To find the biaxial strain in the (11-20) plane that gives YScIn2N4 (P3m1) a mean nearest-neighbour distance of 2.154 Å (within 0.002 Å), we ran a series of r2SCAN calculations in VASP 6.6.1. For this question, the choice is limited to -3, -1.5, 0, +1.5 and +3 %, since those are the only settings at which runs are possible.

A first calculation at +1.5 % returns 2.160 Å. The current value is too high, and stretching a crystal usually moves its atoms apart. This points to 0 % as the next setting. The run gives 2.153 Å. That result is close enough to the target, and the search ends. Exactly 2.154 Å corresponds, by interpolation between the runs, to about +0.21 %.